The question was which of 13 crystals of space group P3m1 comes to a maximum zone-centre phonon frequency without LO shift of 430.28 cm⁻¹, within 30.00 cm⁻¹. I calculated the maximum zone-centre phonon frequency without LO shift one candidate at a time with r2SCAN in VASP.

Earlier calculations give the bulk modulus for every candidate, and I have collected these in the following table.

```
candidate   bulk modulus (GPa)
AlGaInAs3                66.95
Ga2InSbP2                64.42
Al3AsP2                  85.95
Cd2HgSeS2                56.86
AlInSbAs                 56.54
GaBP2                   110.69
Cd2TeSe                  44.82
AlB2PN2                 217.89
Mg2SeS                   55.05
Al2GaSbAs2               65.05
HfWSi                   163.76
SrAlGeH                  53.78
AlGaInSb3                50.40
```

Earlier results for crystals of space group P3m1 show that those with a higher bulk modulus mostly have a higher maximum zone-centre phonon frequency without LO shift, and I used this to guide the choice.

My first choice was Cd2TeSe, and its maximum zone-centre phonon frequency without LO shift turned out to be 173.52 cm⁻¹.

The value fell short, so I went on to Al3AsP2, whose bulk modulus of 85.95 GPa is higher. It came out at 443.82 cm⁻¹.

That matches 430.28 cm⁻¹, so this crystal is the one the search was after.